This study seeks the pressure that brings the density of Ta2NbC3 (P-3m1) to 12.166 g/cm³, within 0.010 g/cm³, by means of PBE calculations with GPAW. The available runs are restricted to settings of 0, 1.5, 3 and 6 GPa.

The first run, at 0 GPa, gives 12.108 g/cm³. The value obtained so far is too low. Since pressure raises the density, the next run used 3 GPa, which gave 12.221 g/cm³. The straight line through the preceding two runs meets the target at roughly 1.5 GPa. At the nearest available setting, 1.5 GPa, the result is 12.165 g/cm³. This value lies within the tolerance, and the search therefore ends after three runs.

The following table summarises all runs in the order in which they were performed.

| pressure (GPa) | density (g/cm³) |
|---|---|
| 0 | 12.108 |
| 3 | 12.221 |
| 1.5 | 12.165 |